The pressure that gives RbGeIBr2 (P4/mmm) a chosen mean nearest-neighbour distance

The target is a mean nearest-neighbour distance of 2.974 Å for RbGeIBr2 (P4/mmm), within 0.010 Å. The setting to vary is pressure. Each run uses PBE in Quantum ESPRESSO. The settings at which a calculation may be performed are restricted to 0, 2, 4 and 8 GPa.

At 8 GPa, the first run yields 2.830 Å.

So far the result was too low. It is known that pressure usually brings the atoms closer together. That pointed to 4 GPa as the next setting. The run gave 2.915 Å.

A linear estimate from the last two runs points to about 1.2 GPa. The run at 2 GPa is the nearest possible. Its value is 2.973 Å.

The target is met within the tolerance. That ends the search after three runs.

The table shows each run in turn. The first row is the first run made.

| pressure (GPa) | mean nearest-neighbour distance (Å) |
|---|---|
| 8 | 2.830 |
| 4 | 2.915 |
| 2 | 2.973 |